This page tracks a search for the biaxial strain in the (0001) plane that brings the minimum direct gap of AlIn3O6 (R3) to 1.77 eV within 0.01 eV, with each run done in GPAW at the PBEsol level. Only the settings -1.6, -0.8, 0, +0.8 and +1.6 % are available for runs, so the search is limited to these.

The first run, at 0 %, gives 1.84 eV. Because the result is too high and the trend is not yet known, a second calculation follows at -1.6 %, with 1.94 eV. The linear estimate from the last two runs is about +1.12 %. The closest setting we can use is +0.8 %, which yields 1.77 eV. The result is within the tolerance, which completes the search after three runs.